**Finding the biaxial strain in the (001) plane that gives Hf2Au (I4/mmm) a chosen basal-plane Drude plasma energy**

For Hf2Au (I4/mmm), the biaxial strain in the (001) plane is varied until the basal-plane Drude plasma energy reaches 3.702 eV within 0.001 eV, with each run calculated by PBEsol in VASP. The choice is limited to 0, +0.8, +1.6 and +2.4 %, because runs were possible only at these settings.

Starting at 0 % gives a value of 3.843 eV. With the first run at the limit of the range and its value too high, only the settings on the far side were left to try. +1.6 % came next and gave 3.704 eV.

Going in the same direction, the next run is at +2.4 %, since the last step was not large enough. The result is 3.702 eV. This is within the tolerance, so the search ended after three runs.